This section finds the pressure that gives TaAlO4 (Cmmm) a volume per atom of 9.97 Å³. The tolerance is 0.02 Å³. PBEsol calculations in VASP are used. Only the settings 0, 3, 6 and 9 GPa can be used.

The search begins at 0 GPa, which gives 10.35 Å³.

So far the value is too high. We know that pressure lowers the volume per atom. The search therefore moves to 3 GPa and obtains 10.22 Å³.

Drawing a straight line through the last two results gives about 8.8 GPa. At 9 GPa, the nearest setting, the result is 9.98 Å³.

This lies within the tolerance. The search stops here, after three runs.